Finding the strain along [0001] under uniaxial stress that gives Ni2Cu3 (R-3m) a target volume per atom

To find the strain along [0001] under uniaxial stress that brings the volume per atom of Ni2Cu3 (R-3m) to 11.03 Å³ (within 0.01 Å³), I ran a series of PBEsol calculations with the unnamed code. The settings available are 0, +1, +2 and +3 %. No other values can be run.

Starting at 0 %, the run gives 10.86 Å³. At this point the result is too low. The physics helps here: stretching a crystal usually gives it more volume. So +1 % is the sensible next step, and it returns 10.91 Å³. A linear estimate from the last two runs says about +3.4 %. So the next run is at +3 %, the nearest available, giving 11.03 Å³. That meets the target within the tolerance, and the search ends here.